Using r2SCAN in the unnamed plane-wave code, the formation energy was computed candidate by candidate to find, among 9 crystals that contain molybdenum, one at -0.690 eV/atom within 0.030 eV/atom. Values of the mean nearest-neighbour distance from earlier calculations were available for all candidates and are given below.

```
candidate     structure  mean nearest-neighbour distance (Å)
TaVMo8Si3Ge3         C2                               2.5335
Mo2SiGe            Cmmm                               2.5272
Ti3Mo3Si4          Amm2                               2.4724
Ti4Mo2CN          P-3m1                               2.2840
WMoSi2Ge2          Cmmm                               2.6197
W2Mo             I4/mmm                               2.7383
TaMo7            P4/mmm                               2.7376
CuRuMo2            P4mm                               2.6270
Mo2BAs            P-6m2                               2.3534
```

Previous results on crystals that contain molybdenum showed the mean nearest-neighbour distance and the formation energy mostly rising together, those with a larger mean nearest-neighbour distance having a higher formation energy. This guided the search.

1. First, -0.071 eV/atom was obtained for TaMo7.
2. As the result was too high, Ti3Mo3Si4 followed, with a smaller mean nearest-neighbour distance of 2.4724 Å. It gave -0.630 eV/atom.
3. To lower the result, we selected Mo2BAs, whose mean nearest-neighbour distance of 2.3534 Å was smaller, and obtained -0.169 eV/atom.
4. The calculation for Mo2BAs departed from the rule of thumb and moved the result away from the target, showing that more than the mean nearest-neighbour distance mattered. We continued the search. As the result was too high, Ti4Mo2CN followed, with a smaller mean nearest-neighbour distance of 2.2840 Å. It gave -0.683 eV/atom.

This crystal was therefore identified as the one sought, and the search ended after four runs.